Selection among crystals that contain hafnium by formation energy

Among 12 crystals that contain hafnium, which one has a formation energy of -2.57 eV/atom, to within 0.09 eV/atom? Candidates are calculated one after the other with PBEsol in VASP 6.6.1.

Each candidate is listed below together with its mean atomic mass, which is already known.

\begin{tabular}{lrr}
\hline
candidate & structure & mean atomic mass (u) \\
\hline
HfTaC2 & P4/mmm & 96 \\
Hf2SnPb3O9 & Cm & 83 \\
HfSiGePbO8 & Imm2 & 51 \\
HfTiC & Cmmm & 79 \\
HfTiMn2O6 & R3 & 43 \\
HfTi2VO8 & Cmmm & 38 \\
Zr2HfMoC2N2 & Cm & 64 \\
Zr3Hf3C2N2 & R-3 & 86 \\
HfTi2NbN4 & P4mm & 53 \\
MgHfAl2O6 & Imm2 & 35 \\
Na2HfMoO6 & R3 & 42 \\
HfRhGe & P-62m & 118 \\
\hline
\end{tabular}

The selection of candidates is guided by earlier results for crystals that contain hafnium, in which a higher mean atomic mass mostly goes with a higher formation energy. Starting with HfTaC2, the result obtained is -0.87 eV/atom. The target has been exceeded, which calls for a lower mean atomic mass. The next candidate is HfTiMn2O6, with 43 u, and the result is -2.58 eV/atom. This crystal meets the criterion, and no further candidates need to be examined.